Which of 11 crystals that contain sulfur has a Fermi velocity of 2.7 ×10⁵ m/s, to within 0.3 ×10⁵ m/s, is determined by calculating one candidate after another with PBE in CP2K. The candidates are listed below together with their mean nearest-neighbour distance, taken from earlier calculations.

```
candidate	mean nearest-neighbour distance (Å)
PdPtS2 (P-3m1)	2.524
LiNiSO (P3m1)	2.138
WS3 (ReO3 type)	2.335
InTlSeS (P4/mmm)	2.938
CdPtS2 (P4/mmm)	2.628
Hg2TeS (R-3m)	2.898
InS (CsCl type)	3.024
LiVSO (P3m1)	2.175
Cd2TeS (P4/mmm)	2.938
Fe2SeS (P-6m2)	2.346
LuTaS2 (R-3m)	2.568
```

For crystals that contain sulfur, a larger mean nearest-neighbour distance has been found in earlier results to go mostly with a higher Fermi velocity, and the selection was guided accordingly.

1. The first candidate is WS3, for which a Fermi velocity of 5.4 ×10⁵ m/s is obtained.
2. Since the value is too high, the search moves to a smaller mean nearest-neighbour distance. For LiNiSO, with 2.138 Å, 2.8 ×10⁵ m/s is obtained.

This crystal is thus the one sought, and no further candidates were calculated. In total, two runs were made.